Calculations with r2SCAN in the unnamed code determine the band gap of 12 crystals that contain scandium, one at a time, until one comes to 2.09 eV, within 0.20 eV.

Earlier calculations provide the mean nearest-neighbour distance of all candidates. They are listed here.

| candidate | mean nearest-neighbour distance (Å) |
|---|---|
| La2YSc3O9 (P4/mmm) | 2.172 |
| Sc2AsPO8 (I-4m2) | 1.701 |
| Sc3AlInN5 (R3m) | 2.206 |
| ScAl2GaSb4 (P4/mmm) | 2.869 |
| ScTaO4 (C2/c) | 1.938 |
| Lu3Sc5Se (P-62m) | 3.017 |
| YScAlGaN4 (Cm) | 2.007 |
| Sc3AlBN5 (Cm) | 1.869 |
| KSc2TaO6 (P4mm) | 2.073 |
| ScIn3 (Cu3Au type) | 3.176 |
| LuScTa2O8 (I-4m2) | 1.895 |
| ScTa5 (P-62m) | 2.933 |

Earlier results for crystals that contain scandium show that those with a larger mean nearest-neighbour distance mostly have a smaller band gap. This trend guided the choice of candidates.

First, LuScTa2O8 is calculated: 4.49 eV. Too high, so the search moves to a larger mean nearest-neighbour distance. ScTa5, with 2.933 Å, gives 0.00 eV. The target lies above this value, so Sc3AlInN5, at a smaller mean nearest-neighbour distance of 2.206 Å, is calculated next: 1.29 eV. Since the value is below the target, YScAlGaN4 is chosen for its smaller mean nearest-neighbour distance of 2.007 Å. Its result is 1.85 eV. A straight line through the last two points suggests a mean nearest-neighbour distance of about 1.922 Å, so ScTaO4, with 1.938 Å, is next. It gives 4.27 eV. Over five runs, no crystal with the wanted mean nearest-neighbour distance was found. The rule guiding the search, together with the results, puts this value between 1.938 Å and 2.007 Å. None of the untried candidates lies in that interval. YScAlGaN4 came closest, at 1.85 eV.